Calculations with PET-MAD-S 1.6 in UPET serve to locate the biaxial strain in the (001) plane at which Ge5SnN8 (Pm) reaches a density of 5.59 g/cm³, within 0.01 g/cm³. Runs are possible at -3.6, -2.4, -1.2 and 0 % only, so the answer has to be one of these settings.

The first run, at 0 %, gives 5.42 g/cm³. With the value too low, the choice of the next setting follows from the fact that stretching a crystal usually lowers its density. It is -2.4 %, with a result of 5.59 g/cm³. That result lies close enough to 5.59 g/cm³, so no further run is needed.